Using VASP 6.6.1 with r2SCAN, the volume per atom is calculated for one of 11 crystals that contain manganese after another, until one comes within 0.4 Å³ of 13.9 Å³.

For every candidate, the mean atomic mass is known in advance. Here it is:

```
candidate	structure	mean atomic mass (u)
Li7Mn4IrO12	C2	27.2
Mn2CrO4	C2/c	32.3
MnCo3Ni	R3m	58.1
MnNiRhSn	F-43m	83.8
Mn2CoPt	P4/mmm	91.0
MnGaCo2	Heusler	60.6
Mn2CoPd	P4/mmm	68.8
La2MnNiO6	Fm-3m	48.7
Mn2Zn4FePt	Pmmm	77.8
MnCrSe2	P4/mmm	66.2
MnCdSe2	Cm	81.3
```

Among crystals that contain manganese, a higher mean atomic mass has mostly gone with a larger volume per atom in earlier results. That is a useful guide for picking the next candidate.

The search starts with Mn2CoPd, which gives 13.4 Å³. That is below the target. Next comes Mn2Zn4FePt, with a higher mean atomic mass of 77.8 u, and it gives 13.8 Å³. That is close enough to 13.9 Å³, which makes this the crystal the search was after.